The task is to pick, from 11 crystals that contain arsenic, a crystal whose effective hole mass is 0.315 mₑ, within 0.020 mₑ. The effective hole mass is computed with r2SCAN in VASP, one candidate after another.

The minimum direct gap values below come from earlier calculations, one for each candidate.

\begin{tabular}{lr}
\hline
candidate & minimum direct gap (eV) \\
\hline
AlIn2AsN4 (I-4) & 0.807 \\
AlB4As4N (R3m) & 1.343 \\
KTl2AsO4 (I-42m) & 1.303 \\
Al4Bi2SbAs (P-42m) & 0.763 \\
Al6Sb3As2P (Cm) & 1.059 \\
MgHgGe2As4 (I-4) & 0.306 \\
Ga5SbAs2P2 (Imm2) & 0.843 \\
Al3Ga3Sb4As2 (Pmm2) & 0.686 \\
Ga2InAs3 (I-4m2) & 0.467 \\
Al3CuAs2Se2 (P-4m2) & 1.395 \\
Ga2InAsP2 (I-4m2) & 1.170 \\
\hline
\end{tabular}

Earlier results for crystals that contain arsenic suggest that a larger minimum direct gap usually goes with a larger effective hole mass, and we use that to guide the choice.

I started with Ga5SbAs2P2, whose effective hole mass comes out as 0.150 mₑ. That is too low, so the next candidate should have a larger minimum direct gap: Ga2InAsP2, with 1.170 eV. It gives 0.174 mₑ. Since the result is too low, I moved to a crystal with a larger minimum direct gap, namely AlB4As4N (1.343 eV), which gives 0.303 mₑ. So AlB4As4N is the answer, with 0.303 mₑ. In total this needed three runs.